Sought here is the biaxial strain in the (001) plane that gives SiO2 (rutile) a density of 3.989 g/cm³ within 0.010 g/cm³. The values come from MACE-MPA-0+D3(BJ) in MACE. Runs are possible only at -1.5, 0, +1.5 and +3 %.

At 0 %, the first run gives 4.165 g/cm³. The value so far is too high. Since stretching a crystal usually lowers its density, the next run moves to +1.5 %, which gives 4.075 g/cm³. Drawing a straight line through the last two points puts the target near +2.9 %, so +3 % comes next and gives 3.986 g/cm³. The target of 3.989 g/cm³ is met within the tolerance, and the search is complete after three runs.